At which strain along [111] under uniaxial stress does the Fermi velocity of AlNi (CsCl type) come to 7.490 ×10⁵ m/s, within 0.002 ×10⁵ m/s? I tried to answer this with PBEsol calculations in VASP 6.6.1. I could only run the calculations at -2, -1, 0, +1 and +2 %, so the answer has to come from those settings.

I started at +2 % and got 7.407 ×10⁵ m/s. Because I had started at an extreme setting and fallen short, there was only one direction left to go. I moved to +1 % and obtained 7.443 ×10⁵ m/s. A straight line through the last two runs reaches the target at about -0.3 %. The nearest setting available is 0 %, and it gives 7.475 ×10⁵ m/s. The last step helped but was not enough. Going on to -1 %, I obtained 7.489 ×10⁵ m/s. This is within the tolerance, so the search is over.